To identify a crystal with a formation energy of −2.8784 eV/atom (tolerance 0.0600 eV/atom) among 11 crystals that contain barium, LDA calculations were run in VASP for one candidate at a time.

Values of the volume per atom from earlier calculations are given for all candidates in the table that follows.

| candidate | structure | volume per atom (Å³) |
|---|---|---|
| Ba3ZrHf2O9 | P4/mmm | 14.1 |
| Ba2TaSbO6 | Fm-3m | 14.9 |
| BaZrAg2Sb4 | P4mm | 24.7 |
| Ba3VGa3Si2O14 | P321 | 13.4 |
| BaCl2 | fluorite | 30.7 |
| BaHf2PbO6 | Amm2 | 13.8 |
| BaCl2 | Pnma | 26.9 |
| BaSrTiSnO6 | Pmmm | 12.7 |
| Ba2TiSnO6 | Fm-3m | 13.0 |
| BaCaTi2O6 | Fm-3m | 11.8 |
| BaS | P6_3/mmc | 37.3 |

Among crystals that contain barium, earlier results showed that the formation energy was mostly higher where the volume per atom was larger, and candidates were chosen accordingly.

For Ba2TiSnO6, the first crystal calculated, the result was −3.0746 eV/atom. The next candidate, Ba2TaSbO6, was chosen for its larger volume per atom of 14.9 Å³, because the previous value was too low. It gave −2.9049 eV/atom. This crystal was therefore the one sought, and the search ended.